**Crystals that contain hafnium: selection by density**

The aim was to find which of 11 crystals that contain hafnium had a density of 8.7 g/cm³, within 0.2 g/cm³. The density was calculated with PBEsol in Quantum ESPRESSO for one candidate at a time. The following table gives the mean atomic mass of each candidate, which was known before the search began.

| candidate | mean atomic mass (u) |
|---|---|
| HfSi5C6 (P3m1) | 33 |
| RbHf2GaO6 (P4/mmm) | 61 |
| HfTi2VSi4 (Pmmm) | 55 |
| Hf2O (CdI2 type) | 124 |
| ZrHfS4 (I-4m2) | 66 |
| Mg4ZrHfO8 (C2/m) | 35 |
| HfTi7N4 (Imm2) | 47 |
| BaSrHfPbO6 (F-43m) | 71 |
| KLaHfTiO6 (Pm) | 50 |
| HfTiO4 (P2/c) | 48 |
| HfNbAlC (P-3m1) | 78 |

Earlier work on crystals that contain hafnium had shown a general tendency for a higher mean atomic mass to accompany a higher density, and the search followed this tendency.

HfTi2VSi4 was calculated first, and its density was found to be 6.3 g/cm³.

To raise the result, a candidate with a higher mean atomic mass was selected, namely HfNbAlC (78 u). It gave 8.4 g/cm³.

The value lay below the target, so the search moved to a higher mean atomic mass. For Hf2O, with 124 u, the calculation gave 13.8 g/cm³.

The search, which comprised three runs in total, did not produce the wanted crystal. Its guiding rule and the results obtained up to that point required a mean atomic mass from 78 u to 124 u, and no remaining candidate met this condition. The nearest result, 8.4 g/cm³, belonged to HfNbAlC.